### Picking out one of the films that contain gallium by its ionisation energy

Goal: find, among 11 films that contain gallium, a crystal with an ionisation energy of 5.938 eV, within 0.050 eV. We run r2SCAN in GPAW on one candidate at a time. For the structures, we started from ones relaxed with PBEsol.

The table below collects the band gap of the candidates, as found in earlier calculations.

```
candidate,crystal structure,film,band gap (eV)
GaAlN2(11-20),P3m1,7.9 Å,2.66
Ga2AsP(100),Pmn2_1,5.9 Å,0.54
AlGa2As3(010),Imm2,6.0 Å,0.51
AlGa2SbAs2(11-20),P3m1,4.1 Å,1.82
Al4Ga2Bi3Sb3(11-20),–,"9 Å, Bi at the surface",0.72
GaAs(11-20),wurtzite,4.0 Å,2.05
GaIn2As3(11-20),P3m1,8.4 Å,1.31
Ga5SbAs4(010),Imm2,10.2 Å,0.61
Y3GaO6(0001),–,"10 Å, Ga at the surface",4.50
Ga2BiSb(110),–,"9 Å, Sb at the surface",0.47
GaInAsP(11-20),P3m1,8.1 Å,1.73
```

So to pick the next candidate, we lean on what earlier results show for films that contain gallium: those with a larger band gap mostly have a higher ionisation energy. Our first calculation is for Ga2AsP(100), and it gives 5.441 eV. Too low. Next is GaIn2As3(11-20), whose band gap is larger at 1.31 eV, and it gives 5.180 eV. So GaIn2As3(11-20) took us further from the target, even though band gap said otherwise. Band gap is only a rough guide, and the search continues. Since the result is below the target, we pick GaAlN2(11-20) with its larger band gap of 2.66 eV. That gives 5.933 eV. So this is the crystal we were looking for.